The aim was to find the pressure at which Ga2Cu2Se3S (C2) has a minimum direct gap of 1.34 eV, to within 0.01 eV, using evGW0@r2SCAN calculations in VASP. The geometries used here come from earlier relaxations with HSE06. The available runs are restricted to 0, 1, 2, 3 and 4 GPa, and intermediate settings were not computed.

We started at 2 GPa, which gives 1.26 eV. The value is below the target, but a single run gives no direction, so we tried 4 GPa next and obtained 1.40 eV.

From a straight line through the two latest points, the target should lie at about 3.1 GPa. The closest setting, 3 GPa, gives 1.34 eV. This is within the tolerance, which ends the search after three runs.